To find the pressure at which the lattice parameter a of AlBN2 (P3m1) comes to 2.8419 Å (within 0.0020 Å), I did a series of PBEsol calculations with VASP. Runs are possible at 0, 2, 4 and 8 GPa and at no setting in between.

First I tried 0 GPa and got 2.8511 Å. With the current value too high, and given that pressure usually shortens the lattice parameters, the sensible next step was 4 GPa. It produced 2.8348 Å. A straight line through the last two runs reaches the target at about 2.3 GPa. The nearest setting available is 2 GPa, which gave 2.8428 Å. With that, the target of 2.8419 Å is met within the tolerance, and the search is done.